Which biaxial strain in the (001) plane gives AlRu (CsCl type) the wanted Fermi velocity

Runs with revTPSS in VASP are used to locate the biaxial strain in the (001) plane at which the Fermi velocity of AlRu (CsCl type) equals 5.62 ×10⁵ m/s, within 0.01 ×10⁵ m/s. Settings that can be run are limited to -2.4, -1.2, 0, +1.2 and +2.4 %.

At +2.4 % the first run gives 5.50 ×10⁵ m/s.

The starting setting was the end of the available range, and its value was too low. The search can move in one direction only. Next: 0 %, giving 5.62 ×10⁵ m/s. Search complete after two runs: 0 %, with 5.62 ×10⁵ m/s.